**On the share of Se replaced by Te required for a chosen mean nearest-neighbour distance in HgSe (zinc blende)**

Using VASP 6.6.1 at the PBE level, we search for the share of Se replaced by Te at which HgSe (zinc blende) attains a mean nearest-neighbour distance of 2.77 Å, to within 0.01 Å. The settings considered here are limited to 0, 25, 50, 75 and 100 %.

The first calculation, at 75 %, gives 2.80 Å. With the result too high and only one point available, the trend cannot be inferred, so we also calculate at 25 %, obtaining 2.75 Å.

The last two runs, joined by a straight line, indicate a setting of about 45 %. The nearest available choice is 50 %, returning 2.77 Å. This value meets the target within the tolerance, and no further calculations are required.